**Locating a crystal with a given band gap among sheets that contain silicon**

Here the search runs over 10 sheets that contain silicon, seeking a band gap of 0.520 eV within 0.090 eV. We compute one candidate at a time, with r2SCAN+D3(BJ) in VASP.

Earlier calculations give the following values of mean nearest-neighbour distance for the candidates.

```
candidate          form  mean nearest-neighbour distance (Å)
SiP2       single layer                               2.2402
SiSeS          3 layers                               2.3670
ScSiTe3        2 layers                               2.5562
Si3GeC2O4  single layer                               1.7177
ZrSiTe     single layer                               2.7773
Zn3SiSe    single layer                               2.4362
CrSiTe3        2 layers                               2.5204
SiP        single layer                               2.2573
InSiTe3        2 layers                               2.5682
SiS2           3 layers                               2.1451
```

Among sheets that contain silicon, a larger mean nearest-neighbour distance has mostly gone together with a smaller band gap in earlier results, and we use this to choose. We calculate Si3GeC2O4 first and obtain 2.796 eV. That is too high, so next we take a crystal with a larger mean nearest-neighbour distance: Zn3SiSe, whose mean nearest-neighbour distance is 2.4362 Å. It gives 0.000 eV. A straight line through the last two results puts the target at a mean nearest-neighbour distance of about 2.3026 Å. Of the candidates left, SiP comes nearest (2.2573 Å), and it gives 2.158 eV. A linear estimate based on the last two results suggests a mean nearest-neighbour distance of about 2.3931 Å. We therefore calculate SiSeS, whose mean nearest-neighbour distance of 2.3670 Å is the nearest remaining, and find 0.582 eV. This is the crystal we were looking for, and the search ends here.